### SiGe3O8 (Cmmm): adjusting biaxial strain in the (001) plane to obtain a required volume per atom

For SiGe3O8 (Cmmm), the question is which biaxial strain in the (001) plane yields a volume per atom of 9.001 Å³, within 0.010 Å³. The answer is sought through r2SCAN calculations performed with VASP. The admissible settings are limited to 0, +0.5, +1 and +1.5 %.

Starting at 0 %, the value obtained is 8.942 Å³.

At this stage the result is too low. It is known that stretching a crystal usually gives it more volume. The search therefore moves to +0.5 %, where the value is 9.005 Å³.

The target is thereby reached within the tolerance, which ends the search after a total of two runs.